At which biaxial strain in the (001) plane does the minimum optical phonon frequency of Mg2Sn (antifluorite) come to 181.06 cm⁻¹, within 0.70 cm⁻¹? This was determined from PBEsol calculations in the unnamed plane-wave code. Within this study, runs can be made at -1, 0, +1 and +2 % and at no other setting.

Our initial setting of 0 % gives 190.46 cm⁻¹.

Being too high, the result alone does not indicate the way to go, so we tried -1 % next and obtained 194.44 cm⁻¹.

At +2 %, the setting closest to the linear estimate of +2.4 %, the result is 180.61 cm⁻¹.

This lies within the tolerance, and the search for 181.06 cm⁻¹ ended after three runs.

The runs described above are listed below in the order in which they were performed.

```
strain (%),min. optical phonon at Γ (cm⁻¹)
0,190.46
-1,194.44
2,180.61
```